# What biaxial strain in the (0001) plane brings ScAl3O6 (R3) to the wanted minimum direct gap

Problem: find the biaxial strain in the (0001) plane for which the minimum direct gap of ScAl3O6 (R3) is 5.332 eV, within 0.007 eV. Method: calculations with LDA, carried out in SIESTA 5.4.2. We are restricted to runs at -1.5, -1, -0.5 and 0 %.

Starting at -1 %, we obtain 5.370 eV.

The first result exceeds the target. A second point is needed to see the direction, so we calculate at -0.5 % and get 5.335 eV. The search is therefore complete after two runs, with the result within the tolerance.